This search looks among 9 films with (010) faces for a maximum atomic spin moment of 3.0 μB within 0.1 μB. Each candidate is calculated in turn with AM05 in SIESTA 5.4.2. These results rest on structures relaxed earlier with PBEsol.

Each candidate's density of states near the Fermi level, taken from earlier calculations, appears in the following table.

```
candidate,crystal structure,film,DOS within 0.2 eV of the Fermi level (states/eV per atom)
Mn2AsP(010),Pmc2_1,11.8 Å,0.63
Zr2VCN2(010),Imm2,6.7 Å,0.34
Fe3CoNiPd(010),Amm2,7.3 Å,1.05
FeCo(010),P2_1/m,5.9 Å,0.98
TiVO4(010),Cmmm,6.5 Å,0.31
Fe2Co(010),Fmmm,4.0 Å,0.86
Fe5Ni(010),Cmmm,7.8 Å,1.07
HfTaCrN3(010),Imm2,8.7 Å,0.29
CoNi2Si3(010),–,"10 Å, Co at the surface",0.42
```

For films with (010) faces, earlier results indicate that maximum atomic spin moment is mostly larger where density of states near the Fermi level is higher. The search uses this to pick candidates. A first calculation on Fe2Co(010) yields 2.7 μB. The value lies below the target. A candidate with a higher density of states near the Fermi level is needed. FeCo(010), at 0.98 states/eV per atom, gives 2.8 μB. Since the result is too low, Fe3CoNiPd(010) is chosen next for its higher density of states near the Fermi level of 1.05 states/eV per atom, and it gives 3.0 μB. The search is complete after three runs, since this crystal meets the target.